Maximum zone-centre phonon frequency without LO shift of crystals of two elements: search for a target value

This search looked among 13 crystals of two elements for one with a maximum zone-centre phonon frequency without LO shift of 201.35 cm⁻¹, within 20.00 cm⁻¹, calculating one candidate after another with r2SCAN in VASP 6.6.1.

Each candidate's mean nearest-neighbour distance, known from previous calculations, is shown in the table below.

| candidate | mean nearest-neighbour distance (Å) |
|---|---|
| Hf2Au (I4/mmm) | 2.9589 |
| VH2 (fluorite) | 1.8147 |
| LaAl2 (cubic Laves) | 3.0379 |
| HfO2 (fluorite) | 2.1788 |
| NiCu (P4/mmm) | 2.4870 |
| CaCl2 (Pbcn) | 2.7347 |
| Mg3P2 (P-3m1) | 2.5781 |
| ZrAl (WC type) | 3.0301 |
| CrSi2 (P6_422) | 2.4529 |
| MnO (rock salt) | 2.2260 |
| W2Mo3 (Fmmm) | 2.7353 |
| WSn2 (P6_222) | 2.9003 |
| YCu (CsCl type) | 3.0038 |

Earlier results for crystals of two elements showed that those with a larger mean nearest-neighbour distance mostly had a lower maximum zone-centre phonon frequency without LO shift. This guided the choice of candidates.

1. The calculation for CaCl2, taken first, gave 258.04 cm⁻¹.
2. The value was above the target. A larger mean nearest-neighbour distance was needed, and W2Mo3, at 2.7353 Å, gave 255.42 cm⁻¹.
3. Being too high, the result pointed to a larger mean nearest-neighbour distance. WSn2 (2.9003 Å) was calculated next and gave 213.62 cm⁻¹.

That result was within the tolerance, and the search among the crystals ended with this one.